We set out to find which of 10 crystals that contain magnesium has a cohesive energy of 5.605 eV/atom, within 0.090 eV/atom, calculating the cohesive energy with PBEsol in VASP 6.6.1 for one candidate at a time. We took the crystal structures as relaxed earlier with r2SCAN. For each candidate we already had the mean atomic mass, as shown in the following table.

| candidate | mean atomic mass (u) |
|---|---|
| MgCdSeS (Pmm2) | 61.94 |
| MgZnO2 (P-4m2) | 30.42 |
| MgS (NiAs type) | 28.18 |
| MgCdTe2 (P-3m1) | 97.98 |
| MgSe (rock salt) | 51.64 |
| MgO (wurtzite) | 20.15 |
| MgAs2O6 (C2/m) | 30.02 |
| MgC2 (C2/m) | 16.11 |
| Mg2SiGeN4 (I-4) | 25.67 |
| MgP2O6 (C2/m) | 20.25 |

Among crystals that contain magnesium, a higher mean atomic mass has generally gone together with a lower cohesive energy in earlier results, so the search was steered accordingly.

The first candidate was MgAs2O6, whose cohesive energy came out as 4.688 eV/atom. As that fell short of the target, MgC2 followed, a crystal with a lower mean atomic mass (16.11 u), and it gave 5.583 eV/atom. That matches the target of 5.605 eV/atom, and the search was complete.